## Screening crystals that contain tungsten by formation energy

We searched 15 crystals that contain tungsten for a formation energy of -1.828 eV/atom (tolerance 0.060 eV/atom), calculating one candidate after another with r2SCAN+D3(BJ) in the unnamed code. From earlier calculations, the candidates have the following mean nearest-neighbour distances:

| candidate | structure | mean nearest-neighbour distance (Å) |
|---|---|---|
| W2MoTe3Se3 | Cm | 2.59 |
| NbWSeS3 | Cm | 2.44 |
| WSnO5 | I4mm | 1.85 |
| Cu2WS4 | P-42m | 2.25 |
| Ti2W2Te3S5 | Cm | 2.48 |
| WMo3Se8 | Imm2 | 2.52 |
| Nb2WMoSe4S4 | Pm | 2.46 |
| Hf2WMoSe3S5 | Pm | 2.48 |
| VWMo2S8 | Imm2 | 2.38 |
| WMo2Te3Se3 | Cm | 2.59 |
| TiW3Te4S4 | Pm | 2.52 |
| WMoTe2Se2 | P-6m2 | 2.63 |
| TiWO5 | I4mm | 1.84 |
| WMoTe2Se2 | P3m1 | 2.60 |
| WMoTe2S2 | Cm | 2.50 |

Among earlier results for crystals that contain tungsten, those with a larger mean nearest-neighbour distance mostly have a higher formation energy, which guides the choice here.

The first candidate is WMoTe2Se2 (P-6m2), with a formation energy of -0.388 eV/atom. The value is too high, so the next candidate, WSnO5, has a smaller mean nearest-neighbour distance (1.85 Å). It yields -1.846 eV/atom. This is the crystal sought, so the search ends here.